The aim was to find which of 15 crystals of two elements had a density of 3.5 g/cm³, within 0.3 g/cm³. The density was calculated for one candidate at a time with PBE0 in VASP 6.6.1.

The following table lists the mean atomic mass of each candidate, which was known before any calculation.

| candidate | structure | mean atomic mass (u) |
|---|---|---|
| CsI | CsCl type | 130 |
| MoSe | CsCl type | 87 |
| HgSe | zinc blende | 140 |
| HfN | zinc blende | 96 |
| PbSe | zinc blende | 143 |
| InSb3 | Cu3Au type | 120 |
| SnO | CsCl type | 67 |
| GaAs | zinc blende | 72 |
| NaI | rock salt | 75 |
| GaP | zinc blende | 50 |
| ZrS2 | CdI2 type | 52 |
| NaCl | I4/mmm | 29 |
| LiCl | rock salt | 21 |
| BaS | rock salt | 85 |
| HfS2 | CdI2 type | 81 |

In earlier results for crystals of two elements, those with a higher mean atomic mass mostly also had a higher density, and this trend guided the search.

The search began with HgSe, whose density came out as 7.8 g/cm³. To bring the value down, a lower mean atomic mass was needed. NaI, with a mean atomic mass of 75 u, came next and gave 3.7 g/cm³. The value was within the tolerance, so this crystal was taken as the result of the search.